To find which of 13 crystals of space group Pm-3m reaches a maximum zone-centre phonon frequency without LO shift of 508.70 cm⁻¹ within 10.00 cm⁻¹, the candidates are calculated one by one with MACE-MPA-0 in MACE.

The table below lists the bulk modulus of each candidate, taken from earlier calculations.

\begin{tabular}{lr}
\hline
candidate & bulk modulus (GPa) \\
\hline
La3ScN & 49 \\
Ca3ZnO4 & 111 \\
Y3GaO & 80 \\
La3GaN4 & 116 \\
CaNi3C & 148 \\
Y3AlO & 74 \\
Y3InO & 71 \\
Hf3TaC4 & 309 \\
Lu3GaN4 & 192 \\
Ca3ZnO & 45 \\
MgNi3C & 167 \\
ScGe4Sn3 & 59 \\
Sr3ZnO & 31 \\
\hline
\end{tabular}

Among crystals of space group Pm-3m, a higher bulk modulus has mostly gone with a higher maximum zone-centre phonon frequency without LO shift in earlier results, and the choice of candidates follows this.

With Y3AlO as the first candidate, the result is 357.89 cm⁻¹. Since the value is too low, a crystal with a higher bulk modulus is chosen next. This is MgNi3C, with 167 GPa, and it gives 503.34 cm⁻¹. With this result inside the tolerance, the search among crystals ends after two runs.